## Selecting from crystals that contain oxygen a crystal of given maximum zone-centre phonon frequency without LO shift

Among 13 crystals that contain oxygen, we look for one whose maximum zone-centre phonon frequency without LO shift comes to 735.06 cm⁻¹ within 40.00 cm⁻¹, calculating the maximum zone-centre phonon frequency without LO shift with PBEsol in Quantum ESPRESSO for one candidate after another. What is known in advance is the mean atomic mass of each candidate, set out below.

```
candidate,structure,mean atomic mass (u)
InH3O3,P6_3/m,23.7
SrLiZrNbO6,F-43m,37.5
TiZnO3,R-3,32.2
Au4SO,P-43m,139.3
FeNiO2,P4/mmm,36.6
CO2,Fd-3m,14.7
LaOF,half-Heusler,58.0
GaInCu2O4,P-3m1,47.0
KMg2BO3F2,R32,20.5
YNbO4,Cmmm,41.0
Si3CO8,Cmmm,18.7
CaZrMoO6,P312,35.9
Cr3GaO,Pm-3m,48.3
```

Earlier results for crystals that contain oxygen show that those with a higher mean atomic mass mostly have a lower maximum zone-centre phonon frequency without LO shift. This guides the choice among the candidates.

1. We begin with Si3CO8, for which the calculation gives 954.43 cm⁻¹.
2. The value is above the target, and the next candidate is therefore InH3O3, whose mean atomic mass of 23.7 u is higher. Its result is 3629.36 cm⁻¹.
3. The result for InH3O3 departs from the target, against the rule of thumb, which makes clear that the mean atomic mass is not all that counts. The search proceeds nonetheless. To bring the result down, a crystal with a higher mean atomic mass is chosen, namely Au4SO at 139.3 u, and it yields 543.71 cm⁻¹.
4. Since the result falls short of the target, we turn to a lower mean atomic mass and take LaOF, with 58.0 u, which gives 358.32 cm⁻¹.
5. That LaOF moves the result away from the target runs against the rule of thumb and indicates that more than the mean atomic mass is involved. The search continues from here. To raise the result, a crystal with a lower mean atomic mass is chosen, namely YNbO4 at 41.0 u, and it yields 785.05 cm⁻¹.
6. The last two results, read as a straight line, place the target at a mean atomic mass of about 43.0 u. This points to GaInCu2O4, the nearest of the remaining candidates at 47.0 u, which gives 723.91 cm⁻¹.

With this value inside the tolerance, the crystal in question has been found.